At which strain along [010] under uniaxial stress does the mean nearest-neighbour distance of Mn5FeSn2 (Amm2) come to 2.4458 Å, within 0.0010 Å? We answer this with PET-OMat-S calculations in UPET. Only the following settings can be computed: -2, -1, 0, +1 and +2 %.

The search begins at +2 %. This gives 2.4717 Å. The value so far is too high. We know that stretching a crystal usually moves its atoms apart. The next setting is therefore +1 %. It gives 2.4671 Å. The direction was right, the step too short. We go on to -1 %. The value is 2.4533 Å. A linear estimate puts the target at about -2.1 %. The closest setting we can use is -2 %. This yields 2.4460 Å. The result is close enough to 2.4458 Å. No further run is needed.